Using PBEsol in VASP 6.6.1, we searched for the biaxial strain in the (010) plane giving a density of 12.93 g/cm³ for WMoN2 (Imm2), to within 0.03 g/cm³. The search was limited to the settings for which runs were possible, namely -1.6, -0.8, 0, +0.8 and +1.6 %.

A first run at -0.8 % gave 13.07 g/cm³. The value was too high. Since stretching a crystal usually lowers its density, the next run used 0 %, which gave 12.93 g/cm³. This met the target: at 0 %, the result was 12.93 g/cm³, reached in two runs.